Goal: a transverse strain of 0.51 % for Ge (diamond), within 0.05 %, by tuning the strain along [001] under uniaxial stress. Calculations: Tersoff in LAMMPS 22 Jul 2025. For this, I am restricted to runs at -2, -1, +1 and +2 %.

At -1 % the result is 0.25 %. So far the result is too low. I know that a crystal that is stretched in one direction usually shrinks across it, so the next setting to try was -2 %. It gave 0.51 %. Close enough to 0.51 %. Search done.